To see where the formation energy of Sr2ZrHfO6 (I4/m) comes to -1.89 eV/atom within 0.09 eV/atom, I varied the share of O replaced by S and calculated each case with LDA in Quantum ESPRESSO 7.5. The settings available to me are 0, 33.3, 66.7, 83.3 and 100 %, and nothing in between.

I started at 66.7 % and got -2.52 eV/atom. Since the value was too low and one run says nothing about the direction, I checked 100 % too and found -1.95 eV/atom. That falls within the tolerance, so I did not need further runs. It took two runs in all.